## Finding a suitable transverse speed of sound among crystals that contain nickel

The aim is to find, among 12 crystals that contain nickel, a crystal whose transverse speed of sound is 3.371 km/s to within 0.060 km/s. Candidates were calculated one after another using PET-OMat-S in UPET.

Values of the volume per atom from earlier calculations are available for all candidates and are shown in the table.

```
candidate             volume per atom (Å³)
CoNiSi2Ge2 (R3m)                      14.1
ZrNiPt2Si4 (Pm)                       15.6
NiIrGe (Pmn2_1)                       13.5
CoNiPdRu (Pmmm)                       12.8
NiPd5 (P-3m1)                         14.7
Ni3Pd3Sn2 (Pmm2)                      14.8
Al8CoNi5Cu2 (Cmmm)                    12.2
TiNiGePb (Pmn2_1)                     18.7
Hf4Ni7Ge6 (Im-3m)                     14.5
Ni2Cu3AgSn2 (Pmm2)                    14.7
TmNiP (half-Heusler)                  17.0
NiRhRu (I4mm)                         13.0
```

In earlier results for crystals that contain nickel, crystals with a larger volume per atom have mostly shown a lower transverse speed of sound. This observation is used to choose among the candidates.

The value obtained for TmNiP, the starting candidate, is 2.626 km/s. The value lies below the target. NiPd5, whose volume per atom is smaller at 14.7 Å³, is therefore calculated next and gives 2.030 km/s. With NiPd5, the result departed from the target despite the rule of thumb. Other factors besides the volume per atom evidently play a part, and the search goes on. To raise the result, a candidate with a smaller volume per atom is needed. CoNiPdRu, at 12.8 Å³, gives 2.867 km/s. The next candidate is Al8CoNi5Cu2, selected for its smaller volume per atom of 12.2 Å³, since the previous value was too low. Its result is 3.396 km/s. Since the value is within the tolerance, this crystal is identified as the one sought, and no further candidates need to be examined.